The question for CdHgTeSe (P3m1) is at which strain along [0001] under uniaxial stress its volume per atom reaches 31.27 Å³, within 0.01 Å³. We are answering it with PBEsol calculations in VASP. Runs are only possible at -1.5, -1, -0.5 and 0 %.

First up is the run at −0.5 %, which gives 31.40 Å³. So far the result is too high. Since stretching a crystal usually gives it more volume, we moved to −1.5 % next, and that gave 31.27 Å³. This meets the target of 31.27 Å³ within the tolerance, and the search is finished.